The lattice parameter c of Sb2S3 (C2/m) depends on the share of Sb replaced by Bi. We look for the setting that gives 9.2343 Å, within 0.0100 Å. Each run uses r2SCAN+D3(BJ) in VASP. We restrict the search to the settings we can compute, which are 0, 25, 50, 75 and 100 %.

We begin with 0 %. This gives 9.4393 Å. The first run used a setting at one end of the range and gave a value that is too high. Only settings on one side remain. The next run therefore uses 50 %, which gives 9.2645 Å. The value moves toward the target but stops short. We push on to 75 %. This gives 9.2292 Å. We are within the tolerance now, and the search stops after three runs.